At which shear strain between [1-100] and [0001] does the band gap of ScAlN2 (P-3m1) come to 0.26 eV? The tolerance is 0.01 eV. To answer this, I ran PBE calculations in Quantum ESPRESSO. The atomic positions and cells were relaxed with PBEsol beforehand. We were limited to runs at 0, +1.8, +3.6 and +5.4 %.

At 0 %, the first run gives 0.32 eV. A value above the target at the end of the range leaves only one direction open. The run with +1.8 % comes next and gives 0.30 eV. A linear estimate from the last two runs puts the target near +5.4 %. The closest setting I can use is +5.4 %. The result there is 0.22 eV. A straight line through the last two runs reaches the target at about +3.6 %. The nearest available setting is +3.6 %. It gives 0.26 eV. This is within the tolerance. The search is complete.